Calculations with rev-vdW-DF2 in Quantum ESPRESSO 7.5 were run on one candidate at a time to find which of 9 sheets that contain tellurium had an interlayer binding energy of 0.318 J/m², within 0.008 J/m².

Values of layer spacing for each candidate, taken from earlier calculations, were as follows.

| candidate | form | layer spacing (Å) |
|---|---|---|
| MoTe2 | turned 180°, Te over a hollow | 7.27 |
| MoTeSe | turned 180°, Te over Se | 7.42 |
| SnTeS | parallel, Te over Sn | 6.37 |
| PtTe | parallel, Te over Pt | 7.21 |
| CoTe2 | parallel, Te over Te | 6.01 |
| GeBi2Te4 | parallel, Te over Te | 14.92 |
| PbBi2Te4 | parallel, Te over a deeper Te | 14.10 |
| WTe2 | parallel, Te over Te | 7.87 |
| GaInTe2 | parallel, Te over a hollow | 8.66 |

Among sheets that contain tellurium, a larger layer spacing had mostly gone with a lower interlayer binding energy in earlier results, and the choice was guided by this.

MoTeSe was calculated first and gave 0.231 J/m².

To bring the value up toward the target, SnTeS was taken next for its smaller layer spacing of 6.37 Å. The result was 0.316 J/m².

With a result within the tolerance around the target of 0.318 J/m², this crystal was taken as the match after two runs.